# Search for a target maximum gap near the Fermi level among iodine-doped crystals that contain tellurium

The aim is a crystal among 10 iodine-doped crystals that contain tellurium whose maximum gap near the Fermi level is 0.31 eV, within 0.01 eV. The maximum gap near the Fermi level is obtained with rev-vdW-DF2 in VASP for one candidate after another. The following values of distance to the site's neighbours come from earlier calculations on the candidates.

| candidate | crystal structure | defect | mean distance to neighbours (Å) |
|---|---|---|---|
| GeBi4Te7 | P-3m1 | I-doped, cell of 36 atoms | 3.41 |
| Ge4TeSe2S | Pm | I-doped, cell of 32 atoms | 3.04 |
| W2Te3S | P3m1 | I-doped, cell of 24 atoms | 2.79 |
| GeSb2Te3Se | Pm | I-doped, cell of 28 atoms | 3.04 |
| W4TeSe7 | P3m1 | I-doped, cell of 36 atoms | 2.81 |
| WMo3Te8 | P-6m2 | I-doped, cell of 36 atoms | 2.82 |
| Bi2Te3 | R-3m | I-doped, cell of 35 atoms | 3.28 |
| W4TeSe6S | P3m1 | I-doped, cell of 48 atoms | 2.77 |
| Mo2TeSe2S | P3m1 | I-doped, cell of 24 atoms | 2.76 |
| W3MoTe2Se6 | Pmm2 | I-doped, cell of 24 atoms | 2.76 |

Among iodine-doped crystals that contain tellurium, a larger distance to the site's neighbours has mostly gone with a smaller maximum gap near the Fermi level in earlier results. The search uses this to pick the next candidate.

First, I-doped Bi2Te3 is calculated: 0.36 eV.

Since the value is above the target, I-doped GeBi4Te7 is chosen for its larger distance to the site's neighbours of 3.41 Å. Its result is 0.30 eV.

The search ends with this crystal, which meets the target of 0.31 eV after two runs.